For Ta3NbSi4 (Pmmm), the pressure was sought at which the volume per atom equalled 14.05 Å³ to within 0.07 Å³. All runs used PET-OMAD-S in UPET. Runs were possible only at 0, 5, 10 and 20 GPa.

Run one was done at 0 GPa and gave 15.44 Å³. Because pressure lowers the volume per atom, and because the value so far was too high, the search continued with 10 GPa. This run gave 14.65 Å³. By linear estimate from the two latest runs, the target lay near 17.6 GPa. The next run used 20 GPa and gave 14.04 Å³. This was within the tolerance, and the search ended after three runs.